Using GPAW 26.7.0 with PBE, we determine the pressure at which the density of Zn2Cd3HgTe6 (P3m1) comes to 6.3 g/cm³, allowing a tolerance of 0.1 g/cm³. Runs are limited to 0, 1.5, 3, 4.5 and 6 GPa, and no intermediate settings are available.

A first calculation is made at 0 GPa and gives 5.9 g/cm³. So far the value is too low. It is known that pressure raises the density. The search therefore moves to 1.5 GPa, which gives 6.1 g/cm³. A straight line through the last two runs reaches the target at about 3.0 GPa. The nearest available setting is 3 GPa, which gives 6.3 g/cm³. The result is within the tolerance of the target value, so no further runs are needed.